This exercise looks for an ionisation energy of 8.0 eV, within 0.2 eV, among 12 films that contain oxygen. Candidates are run one after the other with PBEsol in VASP 6.6.1. Earlier calculations give the mean nearest-neighbour distance for every candidate. These values are collected in the following table.

| candidate | crystal structure | film | mean nearest-neighbour distance (Å) |
|---|---|---|---|
| TiGeO4(100) | Pmn2_1 | 8.7 Å | 1.803 |
| Al2SiO5(001) | Cmcm | 9.1 Å | 1.727 |
| SrO(001) | rock salt | 10.3 Å | 2.484 |
| ScInO3(11-20) | P6_3/mmc | 6.9 Å | 2.021 |
| HfO2(010) | P2_12_12 | 7.7 Å | 1.990 |
| SnO2(110) | I4_1/amd | 5.7 Å | 1.976 |
| TiO2(001) | P4_2/mnm | 5.9 Å | 1.792 |
| Zn2Te3O8(001) | C2/c | 17.3 Å | 1.922 |
| MgO(10-10) | wurtzite | 14.3 Å | 1.942 |
| CdSeO4(100) | Pmn2_1 | 6.6 Å | 1.756 |
| CaO(001) | rock salt | 14.3 Å | 2.355 |
| SiGeO4(001) | P-42_1m | 16.7 Å | 1.797 |

Among films that contain oxygen, a larger mean nearest-neighbour distance has mostly gone with a lower ionisation energy in earlier results. The search uses this to choose candidates. The first candidate is SnO2(110). Its ionisation energy comes out as 7.2 eV. The value is too low. SiGeO4(001), with a smaller mean nearest-neighbour distance of 1.797 Å, comes next and gives 6.3 eV. With SiGeO4(001) the result got worse, contrary to the rule of thumb. This shows that the mean nearest-neighbour distance is only a rough guide. We continue. Since the value is below the target, the next choice is Al2SiO5(001), whose mean nearest-neighbour distance is smaller at 1.727 Å. The result is 8.0 eV. With this result the target of 8.0 eV is met, and the search among the crystals is complete.